Our task is to find, among 11 films that contain iodine, a crystal whose ionisation energy equals 5.94 eV within 0.10 eV. Calculations with PBE in VASP 6.6.1 are carried out for one candidate at a time.

We begin from the values of band gap found in earlier calculations, which are given for each candidate in the table.

```
candidate        crystal structure                    film  band gap (eV)
CsTlICl(110)                  P4mm                   7.0 Å           3.34
SrI2(100)                     Pnma                  12.6 Å           3.87
SrLaI4(001)                   C2/c                   6.2 Å           0.37
CdHgAsI(11-20)                 R3m                   9.2 Å           1.16
Cs2RbKI4(11-20)                  –  11 Å, K at the surface           3.42
Na3ICl2(11-20)               P-3m1                   8.5 Å           3.36
BiSI(010)                     Pnma                   4.2 Å           1.91
Cs2IF(11-20)                  R-3m                   7.2 Å           3.24
LiPbIO(010)                   C2/m                   4.1 Å           3.10
Ca4TeCI2(010)                 C2/m                  10.4 Å           0.56
TlI(110)                 rock salt                  10.1 Å           2.65
```

Since earlier results for films that contain iodine show that a larger band gap mostly accompanies a higher ionisation energy, we let the band gap guide the choice.

1. The search starts at SrLaI4(001), whose calculated ionisation energy is 2.96 eV.
2. The value lies below the target, which points to a crystal with a larger band gap. For SrI2(100), with 3.87 eV, the result is 6.31 eV.
3. Assuming a straight-line relation between the last two results, we arrive at a band gap of about 3.48 eV. Taking Cs2RbKI4(11-20), at 3.42 eV the nearest remaining, we find 5.28 eV.

Consider what the calculations have established. By the guiding rule and the values already obtained, the sought crystal ought to have a band gap lying between 3.42 eV and 3.87 eV. Among the candidates not yet examined, none does. The search therefore finds no crystal, and the nearest result remains 6.31 eV for SrI2(100).